This section looks for the strain along [111] under uniaxial stress that brings the mean nearest-neighbour distance of ZnCr2Se4 (spinel) to 2.489 Å within 0.001 Å. Each run is a PBE calculation in VASP 6.6.1. The available settings are -2.4, -1.6, -0.8 and 0 %. Nothing in between can be computed.

At 0 %, our first calculation gives 2.502 Å. A value that is too high has to be corrected, and because stretching a crystal usually moves its atoms apart, the correction means going to −1.6 %. That run gives 2.493 Å. A linear estimate from the last two runs points to about −2.31 %. We take −2.4 %, the closest available setting, and get 2.489 Å. This value is close enough to the target, and we stop after three runs.